Target: a maximum gap near the Fermi level of 3.20 eV, within 0.10 eV, among 13 aluminium-doped crystals that contain oxygen. Each candidate is calculated with PBE in GPAW 26.7.0, one after the other. The following table lists the distance to the site's neighbours for each candidate, taken from earlier calculations.

```
candidate,crystal structure,defect,mean distance to neighbours (Å)
HfSiO4,I-4m2,"Al-doped, +1% biaxial strain in the (001) plane, cell of 24 atoms",1.763
Ni2SiO4,spinel,"Al-doped, cell of 28 atoms",1.958
GeSnO4,Cmmm,"Al-doped, cell of 24 atoms",1.954
TiSiO4,I-4,"Al-doped, cell of 24 atoms",1.767
Mg5Zn3O8,C2/m,"Al-doped, cell of 32 atoms",1.984
CdSnO3,R32,"Al-doped, cell of 30 atoms",1.980
GeO2,P4_12_12,"Al-doped, cell of 24 atoms",1.770
SiGeO4,P-42_1m,"Al-doped, cell of 24 atoms",1.898
HfGeSn2O8,Immm,"Al-doped, cell of 24 atoms",1.982
ZnGeO3,R-3,"Al-doped, cell of 40 atoms",1.939
HfSnO4,Cmmm,"Al-doped, +1.6% biaxial strain in the (100) plane, cell of 24 atoms",2.021
ZrTiGe2O8,Immm,"Al-doped, cell of 36 atoms",1.959
Rb2PbO3,Cmc2_1,"Al-doped, cell of 36 atoms",1.898
```

Earlier results for aluminium-doped crystals that contain oxygen show that those with a larger distance to the site's neighbours mostly have a smaller maximum gap near the Fermi level. The search uses this to choose the next candidate.

The first candidate is Al-doped CdSnO3, with a maximum gap near the Fermi level of 0.58 eV. The result lies below the target. Next is Al-doped TiSiO4, whose distance to the site's neighbours of 1.767 Å is smaller, and the calculation gives 4.14 eV. The result is too high, so the next candidate has a larger distance to the site's neighbours: Al-doped GeO2, with 1.770 Å. It gives 3.13 eV. The value meets the target 3.20 eV within the tolerance, so this crystal is the result of the search.